## How we picked a crystal by its minimum direct gap from crystals of space group Cmmm

Among 9 crystals of space group Cmmm, we looked for a crystal whose minimum direct gap came to 0.434 eV, to within 0.090 eV, running PBE+D3(BJ) in CP2K for one candidate at a time.

From earlier calculations we already had the mean nearest-neighbour distance of each candidate, listed below.

```
candidate  mean nearest-neighbour distance (Å)
SnTeO4                                  2.1233
SiGeO4                                  1.8158
K2BiSbF12                               2.0770
SiSn3O8                                 1.9241
AuBiBr4                                 2.8213
AuBiCl4                                 2.6895
AuBiF4                                  2.3157
SnSiO4                                  1.8476
SiTeO4                                  1.8761
```

Earlier work on crystals of space group Cmmm had shown that a larger mean nearest-neighbour distance mostly meant a smaller minimum direct gap, so we chose accordingly.

First up was SnTeO4. Its minimum direct gap was 1.635 eV. That was too high, so the next crystal had a larger mean nearest-neighbour distance. It was AuBiCl4, with 2.6895 Å, and it gave 0.849 eV. The value was too high. Next came AuBiBr4, a crystal with a larger mean nearest-neighbour distance (2.8213 Å), and it gave 0.481 eV. That matched 0.434 eV, which made this the crystal we had been after.